# Target longitudinal speed of sound within a set of crystals that contain sodium

The task is to find, among 16 crystals that contain sodium, one with a longitudinal speed of sound of 6.6 km/s within 0.1 km/s. The longitudinal speed of sound is calculated with PBEsol in GPAW, candidate by candidate.

Known volume per atom of the candidates, from earlier calculations:

| candidate | volume per atom (Å³) |
|---|---|
| Na2CdSe2 (Ibam) | 25.7 |
| NaLiTe (P4/nmm) | 24.5 |
| NaC (I4_1/acd) | 17.5 |
| NaLi5As2 (P3m1) | 17.5 |
| NaMg2AlSe4 (I-42m) | 26.2 |
| Na3SbS4 (I-43m) | 22.4 |
| NaLi5S3 (Imm2) | 16.7 |
| Na3AsS4 (P-42_1c) | 21.4 |
| NaCdF3 (cubic perovskite) | 16.5 |
| NaMnAs (P4/nmm) | 19.0 |
| NaAs (P2_12_12_1) | 24.0 |
| CsNaGeCl6 (F-43m) | 29.3 |
| Na3LiH4 (Pm-3m) | 12.4 |
| Na2Mg2SbP (P4mm) | 24.0 |
| BaNaVF6 (P312) | 16.4 |
| Na2AgSn (F-43m) | 21.6 |

Earlier results show that for crystals that contain sodium the volume per atom and the longitudinal speed of sound mostly move in opposite directions: a larger volume per atom, a lower longitudinal speed of sound. The choice follows this rule. The first calculation, for NaAs, gives 3.3 km/s. Too low. We move to a smaller volume per atom and take Na3LiH4 (12.4 Å³), which gives 6.6 km/s. This crystal is therefore the one looked for. Search complete after two runs.